My aim was to find the biaxial strain in the (0001) plane for which the volume per atom of LiNbO2 (P6_3/mmc) comes to 10.33 Å³ with an accuracy of 0.01 Å³. I did this with MACE-MPA-0 in MACE 0.3.16. I could only run the calculations at -0.5, 0, +0.5 and +1 %.

For a starting point I chose 0 %. This gave 10.15 Å³.

Because stretching a crystal usually gives it more volume, and my value was too low, I tried +1 % next and obtained 10.33 Å³.

Because this result is within the tolerance of the target, I did not need any further runs.